## Among crystals that contain sodium: finding a crystal with a given effective hole mass

The question was which of 11 crystals that contain sodium had an effective hole mass of 2.9 mₑ, within 0.1 mₑ. We calculated the effective hole mass one candidate at a time, with PBEsol in VASP 6.6.1.

Earlier work had computed the band gap for all candidates. The values follow.

```
candidate          band gap (eV)
Na8GeSnO6 (P1)               1.8
NaLuS2 (R-3m)                2.1
Na2PtF6 (P-3m1)              2.3
NaReO4 (I4_1/amd)            3.9
CsNa2As (Heusler)            0.6
Na3PSe4 (P-42_1c)            1.0
Na2BeSnS4 (I-4)              2.3
NaScO2 (I4_1/amd)            3.5
NaLiH2 (P4/mmm)              3.5
Na5Li3F8 (I4/mmm)            6.8
NaYbSe2 (R-3m)               1.8
```

We relied on a trend seen in crystals that contain sodium. Where the band gap was larger, the effective hole mass was mostly larger too. The next candidate was picked on that basis.

1. Na3PSe4 was calculated first. The effective hole mass was 0.7 mₑ.
2. Below the target. A crystal with a larger band gap was needed. We took NaReO4 (3.9 eV), which gave 2.8 mₑ.

This was the crystal we were looking for. The search stopped.